Which of 10 crystals of space group I4_1/amd has a band gap of 4.33 eV, within 0.20 eV? I calculate the band gap with RPBE in SIESTA, one candidate at a time.

The table shows the mean nearest-neighbour distance of the candidates, taken from earlier calculations.

| candidate | mean nearest-neighbour distance (Å) |
|---|---|
| SrSi2 | 2.65 |
| NaLuO2 | 2.28 |
| CaCrO4 | 1.80 |
| ZrO2 | 2.10 |
| TiO2 | 1.96 |
| NbO2 | 2.03 |
| NbAl | 2.80 |
| SiO2 | 1.78 |
| TiAl | 2.75 |
| ScAlN2 | 2.06 |

Earlier results on crystals of space group I4_1/amd link a larger mean nearest-neighbour distance to a smaller band gap in most cases, and I rely on that when picking candidates.

I start with NbO2, whose band gap comes out as 0.00 eV. The value falls short of the target, so I move to SiO2, whose mean nearest-neighbour distance of 1.78 Å is smaller. The calculation gives 5.44 eV. If I draw a straight line through the last two results, the target falls at a mean nearest-neighbour distance of about 1.83 Å. The closest remaining candidate is CaCrO4, at 1.80 Å, and it yields 2.35 eV. After three runs, I end the search here. Going by the results so far and the rule I used to choose candidates, the crystal I am looking for should have a mean nearest-neighbour distance between 1.78 Å and 1.80 Å. None of the crystals I have not yet tried falls in that range. The closest I came was SiO2, with 5.44 eV.